## Data on SiGe5N8 (Pm): biaxial strain in the (010) plane and the resulting band gap

The aim is to find the biaxial strain in the (010) plane at which the band gap of SiGe5N8 (Pm) reaches 2.61 eV, to within 0.02 eV. The band gap is calculated with TPSS in VASP. Each structure had first been relaxed with PBEsol. Calculations are available only at the following settings: -3, -2, -1 and 0 %.

A first calculation at -3 % gives 2.96 eV. The search proceeds to -2 % and obtains 2.89 eV. This follows from the first run, made at the edge of the range, having returned too high a value, which left only one side to explore. That moved towards the target without reaching it, so the search goes further, to -1 %, which gives 2.78 eV. Drawing a straight line through the last two results gives about +0.5 % for the target. The run is made at 0 %, the nearest available setting, and yields 2.60 eV. This value is acceptable, being within the tolerance, and the search concludes with four runs in all.

The complete record of these runs follows, arranged in the order in which they were performed.

| strain (%) | band gap (eV) |
|---|---|
| -3 | 2.96 |
| -2 | 2.89 |
| -1 | 2.78 |
| 0 | 2.60 |